### Screening crystals of the NiAs type for a target lattice parameter c

We sought, among 15 crystals of the NiAs type, a crystal with a lattice parameter c of 10.031 Å to within 0.090 Å. Candidates were calculated one after another with LDA using VASP.

For all candidates, the mean atomic mass is known in advance, as listed below.

| candidate | mean atomic mass (u) |
|---|---|
| RhSn | 110.81 |
| NbAs | 83.91 |
| LaS | 85.48 |
| TaN | 97.48 |
| SiSn | 73.40 |
| TiAs | 61.39 |
| AlAs | 50.95 |
| MoP | 63.46 |
| ZrSe | 85.10 |
| SiC | 20.05 |
| ZrTe | 109.41 |
| PbS | 119.63 |
| SbI | 124.33 |
| GaSi | 48.90 |
| InN | 64.41 |

Earlier results establish a tendency within crystals of the NiAs type: those with a higher mean atomic mass mostly have a larger lattice parameter c. The candidates were chosen with this in mind.

The calculation for SiC, taken first, gives 4.715 Å.

Since the result is too low, SbI, whose mean atomic mass is higher at 124.33 u, was calculated next, giving 10.065 Å.

This agrees with the target of 10.031 Å within the tolerance, so this crystal is the one sought, identified after two runs.